The minimum direct gap of Ga2InP3 (I-4m2) should come to 1.01 eV, within 0.01 eV. I searched for the shear strain between [100] and [001] that does this, using PBEsol in VASP. Keep in mind that the settings are limited to 0, +2.25, +4.5 and +6.75 %.

I began with a run at +6.75 %. It came out at 0.89 eV.
The first run used a setting at one end of the range, and its value was too low. So only settings on one side are left. Next I tried +4.5 %. It gives 1.01 eV.
This lies within the tolerance of the target. The search took two runs.